## Crystals of space group Cm: search by Young's modulus

This page follows a search among 10 crystals of space group Cm for a Young's modulus of 100.4 GPa, within 3.0 GPa. Each candidate gets its own MACE-MPA-0 calculation in MACE. The table below lists the mean nearest-neighbour distance of each candidate from earlier calculations.

\begin{tabular}{lr}
\hline
candidate & mean nearest-neighbour distance (Å) \\
\hline
Al2Cd3SnO8 & 1.998 \\
Ga2In6SbAsP6 & 2.521 \\
AlGa4BAs6 & 2.365 \\
Ta3Si4Ge2C5 & 1.977 \\
AlGa2InBi3As & 2.663 \\
AlIn3SbAsP2 & 2.529 \\
Cd6TeSe4S & 2.671 \\
Ba3SrI4O2 & 2.902 \\
SiGe7Sn2 & 2.485 \\
Cu4SeSO10 & 1.710 \\
\hline
\end{tabular}

Earlier results for crystals of space group Cm show that those with a larger mean nearest-neighbour distance mostly have a lower Young's modulus. We use this to guide the choice.

1. We begin with SiGe7Sn2 and obtain a Young's modulus of 75.9 GPa.
2. Too low, so we pick AlGa4BAs6, with a smaller mean nearest-neighbour distance of 2.365 Å, and get 86.0 GPa.
3. The result is too low. Next comes Al2Cd3SnO8, whose mean nearest-neighbour distance is smaller at 1.998 Å, and it yields 111.3 GPa.

The search ends here without a match. The results so far and the search rule place the wanted crystal at a mean nearest-neighbour distance between 1.998 Å and 2.365 Å, but none of the untried candidates falls in that range. The closest result is that of Al2Cd3SnO8, at 111.3 GPa.